We search 11 films that contain aluminium for a crystal whose electron affinity is 2.68 eV to within 0.07 eV. Each candidate is calculated separately with HSE06@PBE, using GPAW. The crystal structures used here had been relaxed beforehand with r2SCAN. For each candidate, the band gap is available from earlier calculations:

| candidate | crystal structure | film | band gap (eV) |
|---|---|---|---|
| AlAs(001) | Pa-3 | 3.5 Å | 2.6 |
| Al2GaSb2As(100) | Imm2 | 6.4 Å | 0.8 |
| AlInAsP(100) | Pmn2_1 | 8.2 Å | 2.1 |
| CaLaAlO4(100) | I4mm | 3.7 Å | 4.5 |
| AlInP2(100) | P-4m2 | 6.0 Å | 1.1 |
| AlB3P2N2(010) | Cm | 7.6 Å | 1.7 |
| Al2GaInSb2P2(010) | Cm | 4.1 Å | 2.3 |
| AlGaO3(010) | Cc | 8.4 Å | 4.9 |
| Al3Ga3Sb2As4(010) | Cm | 18.8 Å | 1.2 |
| AlGa2Sb2As(010) | Imm2 | 8.6 Å | 1.3 |
| Al2CO(11-20) | P-6m2 | 5.2 Å | 2.7 |

We can use a trend from earlier results for films that contain aluminium: those with a larger band gap mostly show a smaller electron affinity.

The search begins with AlInP2(100), for which the electron affinity is 4.62 eV.

This is too high, so we move to a crystal with a larger band gap: CaLaAlO4(100), with 4.5 eV. It gives 1.29 eV.

From a straight line through the two most recent results, the target corresponds to a band gap of about 3.1 eV. The closest remaining crystal is Al2CO(11-20) (2.7 eV), with a result of 2.70 eV.

This crystal therefore meets the target of 2.68 eV, and the search is complete.